We calculate the work function of 13 films with (11-20) faces that contain arsenic one after the other with PBE in GPAW 26.7.0, until a value lies within 0.06 eV of 4.21 eV. For each candidate, the mean nearest-neighbour distance is known from earlier calculations:

| candidate | crystal structure | film | mean nearest-neighbour distance (Å) |
|---|---|---|---|
| ZnGeAsP(11-20) | R3m | 6.0 Å | 2.383 |
| GaBAs2(11-20) | P3m1 | 5.6 Å | 2.178 |
| CaV2As2(11-20) | P-3m1 | 7.9 Å | 2.500 |
| B2SbAs(11-20) | P3m1 | 5.3 Å | 2.086 |
| Ti2GaAs3(11-20) | P-6m2 | 3.6 Å | 2.552 |
| As(11-20) | R-3m | 9.5 Å | 2.432 |
| BeGeAs2(11-20) | R3m | 5.8 Å | 2.297 |
| ZnSnAsP(11-20) | R3m | 6.2 Å | 2.465 |
| NaSn2As2(11-20) | R-3m | 4.1 Å | 2.662 |
| Al2BiAs(11-20) | R3m | 6.4 Å | 2.554 |
| Ba2ScAsC(11-20) | P-6m2 | 8.3 Å | 2.750 |
| ZnSiAsP(11-20) | R3m | 9.7 Å | 2.331 |
| BeSnAs2(11-20) | R3m | 6.0 Å | 2.363 |

Earlier results show a trend for films with (11-20) faces that contain arsenic. Those whose mean nearest-neighbour distance is larger mostly have a smaller work function, and this guides the selection.

The search begins with ZnGeAsP(11-20), which gives 5.19 eV.

That is too high, so a crystal with a larger mean nearest-neighbour distance comes next: NaSn2As2(11-20), with a mean nearest-neighbour distance of 2.662 Å. It gives 4.22 eV.

This crystal fits the requirement within the tolerance, which completes the search after two runs.